This brief records a search for the pressure that brings the volume per atom of VNi3 (I4/mmm) to 11.145 Å³, to within 0.030 Å³, using MACE-MPA-0 as implemented in MACE 0.3.16. The runs were restricted to 0, 4, 8 and 16 GPa, and no other settings can be evaluated.

A first calculation is made at 0 GPa, with the result 11.333 Å³. At this stage the result is too high. It is known that pressure lowers the volume per atom. The search therefore moves to 4 GPa, where the value is 11.134 Å³.

The target is thereby reached within the tolerance, which ends the search after a total of two runs. An interpolation between the runs places the exact value of 11.145 Å³ at approximately 3.78 GPa.